## Which pressure gives Hf2Sn2TeS7 (Cm) the lattice parameter c we want?

At which pressure does the lattice parameter c of Hf2Sn2TeS7 (Cm) reach 7.203 Å, to within 0.010 Å? Calculations with PBEsol in VASP 6.6.1 can answer that. Not every setting is open to calculation. Runs can be carried out at 0, 2, 4 and 6 GPa only.

To begin with, a calculation at 0 GPa yields 7.324 Å.

The result so far is too high, and physics points the way: pressure usually shortens the lattice parameters. Moving accordingly to 2 GPa gives 7.206 Å. That meets the target within the tolerance, so no further runs are needed.